This exercise finds the strain along [0001] under uniaxial stress giving Cr3O (P-31c) a mean nearest-neighbour distance of 2.0147 Å, within 0.0009 Å. All runs are CHGNet 0.3.0 calculations in the chgnet package. The calculations can be set up for the following settings and no others: -1.2, 0, +1.2 and +2.4 %.

The search begins at −1.2 %, with a result of 1.9787 Å.

The value so far is too low. Since stretching a crystal usually moves its atoms apart, the next run uses 0 %. It gives 1.9973 Å.

From the last two runs, a linear estimate gives roughly +1.1 %. The nearest setting is +1.2 %, with a result of 2.0122 Å.

Still on the same side of the target, we go on to +2.4 %. This gives 2.0145 Å.

The value is close enough to the target, so the search ends after four runs.